## Finding the biaxial strain in the (001) plane at which ZnSnO2 (Pm) reaches a target volume per atom

We look for the biaxial strain in the (001) plane that brings the volume per atom of ZnSnO2 (Pm) to 15.971 Å³ (tolerance 0.020 Å³), using SevenNet-0 in SevenNet 0.13.0. Runs are possible only at -0.75, 0, +0.75 and +1.5 %.

The first run, at 0 %, gives 15.738 Å³. The value so far is too low. Since stretching a crystal usually gives it more volume, the next run uses +1.5 %. It gives 15.977 Å³. The result is close enough to the target of 15.971 Å³. The search stops here.